Using PBE+D4 in CP2K 2026.2, we calculate the maximum zone-centre phonon frequency without LO shift of 11 crystals that contain gallium one at a time until one comes to 741 cm⁻¹, within 20 cm⁻¹. For reference, the table below lists the mean nearest-neighbour distance of every candidate, taken from earlier calculations.

<table>
<tr><th>candidate</th><th>structure</th><th>mean nearest-neighbour distance (Å)</th></tr>
<tr><td>AlGaSbP</td><td>R3m</td><td>2.441</td></tr>
<tr><td>GaTlP2</td><td>R3m</td><td>2.425</td></tr>
<tr><td>GaInTe2</td><td>R3m</td><td>2.700</td></tr>
<tr><td>AlGa2As2P</td><td>I-4m2</td><td>2.412</td></tr>
<tr><td>AlGa2As2N</td><td>Imm2</td><td>2.223</td></tr>
<tr><td>AlGa2As3</td><td>P3m1</td><td>2.458</td></tr>
<tr><td>LuGaO3</td><td>Cm</td><td>1.898</td></tr>
<tr><td>GaBPN</td><td>P3m1</td><td>1.777</td></tr>
<tr><td>AlGa2SbAs2</td><td>I-4m2</td><td>2.505</td></tr>
<tr><td>AlGaSbAs</td><td>R3m</td><td>2.515</td></tr>
<tr><td>GaInSe2</td><td>P-6m2</td><td>2.564</td></tr>
</table>

The choice is guided by what earlier results show for crystals that contain gallium, namely that a larger mean nearest-neighbour distance mostly comes with a lower maximum zone-centre phonon frequency without LO shift. We start with GaInTe2, whose maximum zone-centre phonon frequency without LO shift comes out as 248 cm⁻¹. To bring the value up, we pick LuGaO3, whose mean nearest-neighbour distance of 1.898 Å is smaller. This yields 735 cm⁻¹. The search is therefore over: this crystal meets the requirement.